Matching a required band gap within films that contain indium

The search covers 13 films that contain indium. Band gap is calculated successively with PBEsol in Quantum ESPRESSO 7.5 until a value within 0.08 eV of 0.98 eV is found. The table lists the mean nearest-neighbour distance of every candidate, taken from earlier calculations.

| candidate | crystal structure | film | mean nearest-neighbour distance (Å) |
|---|---|---|---|
| Ga2InAs3(110) | Cmc2_1 | 4.0 Å | 2.43 |
| Al2In2BAs5(010) | Cm | 6.0 Å | 2.34 |
| GaIn2As3(100) | I-4m2 | 4.2 Å | 2.51 |
| In3SbP2(11-20) | P3m1 | 4.3 Å | 2.54 |
| InAg2(0001) | – | 8 Å, Ag at the surface | 2.83 |
| InCu2Ag2Sn(001) | – | 13 Å, In at the surface | 2.69 |
| YScInN3(110) | I4mm | 7.0 Å | 2.23 |
| ScInO3(0001) | R-3 | 9.6 Å | 2.05 |
| GaIn2SbAs2(010) | Imm2 | 12.9 Å | 2.55 |
| GaInS3(001) | C2/m | 14.0 Å | 2.34 |
| AlGa2In2P5(010) | Imm2 | 6.0 Å | 2.40 |
| Sc3InN4(100) | I4/mmm | 6.8 Å | 2.20 |
| Sc2In(10-10) | P6_3/mmc | 8.6 Å | 2.92 |

The choice of the next candidate follows a trend seen in earlier results for films that contain indium: a larger mean nearest-neighbour distance mostly comes with a smaller band gap. First calculated: Sc2In(10-10), with a band gap of 0.00 eV. Since the value is below the target, InCu2Ag2Sn(001) is chosen for its smaller mean nearest-neighbour distance (2.69 Å). Result: 0.00 eV. Below target. A candidate with a smaller mean nearest-neighbour distance is taken: AlGa2In2P5(010), mean nearest-neighbour distance = 2.40 Å, giving 0.18 eV. The result falls short of the target. The next choice, Sc3InN4(100), has a smaller mean nearest-neighbour distance of 2.20 Å and gives 1.29 eV. A straight line through the last two results puts the target at a mean nearest-neighbour distance of about 2.26 Å. Of the candidates left, YScInN3(110) comes nearest, at 2.23 Å, and it gives 0.88 eV. The search ended without a match. Based on the results so far and the rule that guided the search, the wanted crystal should have a mean nearest-neighbour distance between 2.20 Å and 2.23 Å. None of the untried candidates lies in that range. The closest result was that of YScInN3(110), at 0.88 eV.